Adjusting the biaxial strain in the (001) plane to reach a required c-axis phonon-limited resistivity at 300 K of Ir (fcc)

The aim is to find the biaxial strain in the (001) plane that brings the c-axis phonon-limited resistivity at 300 K of Ir (fcc) to 4.0 μΩ cm, with a tolerance of 0.1 μΩ cm. Runs were done with r2SCAN in the unnamed code. Apart from -3, -1.5, +1.5 and +3 %, no settings are accessible to the runs.

Starting at +3 %, the result is 6.6 μΩ cm. The first run was made at an extreme of the available settings, and its result was too high. Only settings on one side therefore remain, so −1.5 % was tried next. This gave 4.2 μΩ cm. The change was in the right direction but too small, so the next run was made further on, at −3 %. This gives 3.9 μΩ cm. With 3.9 μΩ cm at −3 %, the target of 4.0 μΩ cm is met. In total, three runs were needed. An interpolation between the calculated points places exactly 4.0 μΩ cm at roughly −2.50 %.